The question taken up next concerns Si5Sn3 (Pm): which share of Sn replaced by Ge gives it a volume per atom of 22.92 Å³, to within 0.20 Å³? It is settled by calculations with PBE in GPAW 26.7.0. Calculations are available at 0, 33.3, 66.7 and 100 % and at no other settings.

The first run, at 100 %, gives 21.67 Å³. Too low a value from the first run, made at the end of the available range, leaves only one direction open. The next run therefore uses 66.7 % and gives 22.95 Å³. This lies within the tolerance of the target, and the search ends after two runs.